### Selection of a crystal with a given degree of spin polarisation near the Fermi level from crystals that contain selenium

The task is to find, among 11 crystals that contain selenium, one whose degree of spin polarisation near the Fermi level equals 27 % within 4 %. Each candidate is calculated in turn with VASP 6.6.1 at the LAK level. All crystal structures had first been relaxed with PBEsol before the values were calculated. Known values of the mean atomic mass are given for all candidates in the following table.

```
candidate,structure,mean atomic mass (u)
VCuSeS,Pmm2,56.4
Fe3Se4,C2/m,69.1
Cr2AlCuSe6,R3,66.8
NbCr2AlSe6,R3,69.8
NaTiSe2,R-3m,57.2
VAlSe3,R32,63.0
FeBiSe3,R3m,100.3
ZrHfVSe6,P3m1,88.3
Sr2CrFeSe6,Fm-3m,75.7
V2TeSe,C2/m,77.1
Ti2FeTe3Se,Cm,87.6
```

In earlier results for crystals that contain selenium, the mean atomic mass and the degree of spin polarisation near the Fermi level mostly change in opposite directions: a higher mean atomic mass is accompanied by a lower degree of spin polarisation near the Fermi level. The choice of candidates follows this trend. The first crystal calculated is Cr2AlCuSe6, with a degree of spin polarisation near the Fermi level of 48 %. As the value lies above the target, Sr2CrFeSe6 is selected, having a higher mean atomic mass of 75.7 u. It gives 35 %. A straight line through the last two results puts the target at a mean atomic mass of about 81.2 u. Of the candidates left, V2TeSe comes nearest, at 77.1 u. It gives 25 %. The target, 27 %, is met by this crystal, which is therefore the one sought.